### The density of states near the Fermi level of crystals of space group P3m1 that contain carbon and the choice of a suitable crystal

From 12 crystals of space group P3m1 that contain carbon, a crystal is to be identified whose density of states near the Fermi level is 0.119 states/eV per atom, within 0.010 states/eV per atom. The density of states near the Fermi level is obtained one candidate at a time from PBE calculations in CP2K.

Earlier calculations provide the volume per atom for every candidate, as shown below.

\begin{tabular}{lr}
\hline
candidate & volume per atom (Å³) \\
\hline
HfCrCN & 10.21 \\
Ta2NbCN2 & 11.10 \\
NbBC2 & 10.33 \\
HfTaWC3 & 11.22 \\
TaBC2 & 10.37 \\
HfWCN & 11.17 \\
Ti2VCN2 & 9.47 \\
NbWSiC & 13.28 \\
HfMoCN & 11.17 \\
Si4GeC & 17.46 \\
SiGe2C & 17.10 \\
Si3GeC2 & 13.25 \\
\hline
\end{tabular}

Among crystals of space group P3m1 that contain carbon, the density of states near the Fermi level has in earlier results mostly fallen as the volume per atom rises, and the search is guided accordingly.

1. The search begins with HfWCN. Its density of states near the Fermi level is calculated to be 0.372 states/eV per atom.
2. Since the value is too high, a candidate with a larger volume per atom is chosen, namely NbWSiC (13.28 Å³). The calculation gives 0.685 states/eV per atom.
3. The rule of thumb fails for NbWSiC, whose result moved away from the target. The volume per atom is thus not decisive on its own, and further candidates are calculated. To lower the result, the search moves to a larger volume per atom: Si4GeC, with 17.46 Å³, gives 0.041 states/eV per atom.
4. The last two results suggest, by a linear estimate, a volume per atom of about 16.95 Å³. SiGe2C is closest among those left, at 17.10 Å³. It yields 0.121 states/eV per atom.

The result matches the target of 0.119 states/eV per atom within the tolerance, so this crystal is the one looked for, found after four runs.